### Screening crystals of space group Pmm2 by density of states near the Fermi level

Which of 11 crystals of space group Pmm2 has a density of states near the Fermi level of 0.343 states/eV per atom, within 0.020 states/eV per atom? We calculate the density of states near the Fermi level one candidate at a time with PBEsol in VASP 6.6.1.

For each candidate, the volume per atom is already known from earlier calculations:

\begin{tabular}{lr}
\hline
candidate & volume per atom (Å³) \\
\hline
Hf2TiCrN4 & 10.22 \\
Nb3GeSnC3 & 16.46 \\
AlGaB2P4 & 15.87 \\
RuWCN & 9.95 \\
FeNi & 10.79 \\
Ag3Ir & 15.85 \\
CdAg5Sn2 & 18.78 \\
NiAg5Sn2 & 17.17 \\
ZrAg5Sn2 & 18.83 \\
Zr2HfTiN4 & 11.13 \\
CoNi6Pt & 11.07 \\
\hline
\end{tabular}

Earlier results for crystals of space group Pmm2 show that those with a larger volume per atom mostly have a lower density of states near the Fermi level, and this guides the choice.

For CdAg5Sn2, the first candidate, we get 0.250 states/eV per atom.

We are below the target and move to a smaller volume per atom: NiAg5Sn2, at 17.17 Å³, yields 0.344 states/eV per atom.

This is the crystal in question, and the search ends after two runs.